The task was to find which of 12 crystals that contain nitrogen had a band gap of 3.38 eV, within 0.10 eV. The band gap was calculated with HSE06@PBE in GPAW for one candidate at a time. All structures used here had first been relaxed with PBE. The following table lists the mean atomic mass, already known for each candidate.

```
candidate     structure  mean atomic mass (u)
Zr3Si3N8           R-3m                    34
GaSbN2              R3m                    55
Al3Ga2InN6         P3m1                    35
TaNbN2             Imm2                    75
Al2GaIn2N5           Cm                    42
BC2N             P222_1                    12
Ga2BAsN4             Pm                    35
ZrZn4Si2GeN8         P1                    37
Hf5SiN8           F-43m                    74
Li4IN              R-3m                    28
Be2InN2Cl         P-6m2                    33
AlIn2N3           I-4m2                    50
```

We used a trend seen in earlier results for crystals that contain nitrogen: a higher mean atomic mass mostly went with a smaller band gap.

The first candidate was Zr3Si3N8, whose band gap came out at 2.36 eV. Since the value was too low, the next candidate had a lower mean atomic mass. This was BC2N, with a mean atomic mass of 12 u, and it gave 3.36 eV. This was the crystal in question, found after two runs.